**Finding the share of Au replaced by In that gives ZnAu (CsCl type) a set lattice parameter a**

We calculate the lattice parameter a of ZnAu (CsCl type) with r2SCAN in VASP 6.6.1 at several values of the share of Au replaced by In until it equals 3.20 Å within 0.01 Å. The search is restricted to the settings 0, 6.25, 12.5 and 25 %.

The run at 6.25 % comes out at 3.16 Å. This is too low. To find the direction, a second run at 12.5 % gives 3.18 Å.

Right direction, not far enough, so 25 % is next: 3.21 Å. The result is close enough to 3.20 Å, so the search is complete after three runs. An interpolation between the runs gives about 20.83 % for exactly 3.20 Å.